**Reaching a target film height in RhO2 (single layer) by varying the biaxial strain in its plane**

The aim is to find the biaxial strain in its plane at which the film height of RhO2 (single layer) reaches 1.877 Å, within 0.007 Å. Calculations with PBEsol in Quantum ESPRESSO are used to answer this. Runs can be performed at -2, -1, 0, +1 and +2 %, and at no settings in between.

Starting from 0 %, the first result is 1.845 Å.

The first value lies below the target, but with only one point the direction is unclear. A second run at +1 % gives 1.809 Å.

A straight line through the last two runs reaches the target at about -0.9 %. The nearest available setting is -1 %, which gives 1.881 Å.

The value is close enough to the target, and the search ends after three runs.